Searching crystals that contain ruthenium for a wanted entropy at 298 K

This search asks which of 16 crystals that contain ruthenium reaches an entropy at 298 K of 32.85 J/(K·mol of atoms), within 0.40 J/(K·mol of atoms). We use PET-OMAD-S in UPET 0.3.1 and calculate one candidate at a time.

We begin with what earlier calculations tell us: the volume per atom of every candidate, shown in the table below.

| candidate | volume per atom (Å³) |
|---|---|
| RuMoSi (half-Heusler) | 15.85 |
| AlCuRu (half-Heusler) | 14.67 |
| LuRu2Sn (Heusler) | 16.82 |
| CaRu2Ge2 (I4/mmm) | 17.68 |
| LiGa2Ru (Heusler) | 13.38 |
| NiIrRu2 (P-6m2) | 12.92 |
| LiAl2Ru (Heusler) | 13.31 |
| LuRu (CsCl type) | 17.76 |
| TaNb3Ru4Sb4 (P-43m) | 19.13 |
| TiNiRuSi2 (I-4m2) | 13.71 |
| TaRuWMo (F-43m) | 15.43 |
| PtRu (P4/mmm) | 14.12 |
| YRu2Si2 (I4/mmm) | 16.23 |
| YRu2Ge2 (I4/mmm) | 17.28 |
| TaRuN (P4/nmm) | 11.76 |
| Ti3Ru4Si (Im-3m) | 13.56 |

To choose among the candidates, we relied on a trend seen in earlier results for crystals that contain ruthenium: a larger volume per atom mostly goes with a higher entropy at 298 K.

The calculation for LuRu, the first candidate, gives 39.98 J/(K·mol of atoms).

Since we are above the target, we look for a smaller volume per atom. For AlCuRu it is 14.67 Å³, and the result is 32.73 J/(K·mol of atoms).

That matches the target of 32.85 J/(K·mol of atoms), and so this crystal is the one sought. The search took two runs in total.